Using GPAW with PBE, the workflow calculates the minimum direct gap of 16 crystals that contain sulfur one by one until it finds a value of 4.2 eV, within 0.1 eV. The following table gives the mean nearest-neighbour distance of the candidates, taken from calculations made earlier.

| candidate | mean nearest-neighbour distance (Å) |
|---|---|
| TiCu4S4 (I-42m) | 2.33 |
| BaCSNCl (P2_1/m) | 2.02 |
| InAgS2 (I-42d) | 2.52 |
| ZrHf2TiS8 (P-42m) | 2.47 |
| PbS (rock salt) | 3.00 |
| In4Te2SeS (Cm) | 2.81 |
| TlBiSeS (C2/m) | 2.98 |
| MgZnAl4S8 (F-43m) | 2.40 |
| Zn2CdS3 (I-4m2) | 2.40 |
| Cd2SeS (P6_3mc) | 2.59 |
| Pb3Te2S (P-3m1) | 3.15 |
| Pb6Se5S (C2/m) | 3.05 |
| CaTiSO2 (P4/mmm) | 2.21 |
| BaS (CsCl type) | 3.34 |
| Cd4Te2SeS (P3m1) | 2.70 |
| NaLiS2 (P3m1) | 2.47 |

In earlier results for crystals that contain sulfur, crystals whose mean nearest-neighbour distance is larger mostly have a minimum direct gap that is smaller, which serves as a guide for the selection.

Beginning with Pb6Se5S, the workflow obtains a minimum direct gap of 0.4 eV. With the last result too low, BaCSNCl is chosen next for its smaller mean nearest-neighbour distance of 2.02 Å. Its calculation gives 4.2 eV. With this value the crystal meets the requirement, and no further candidates need to be calculated.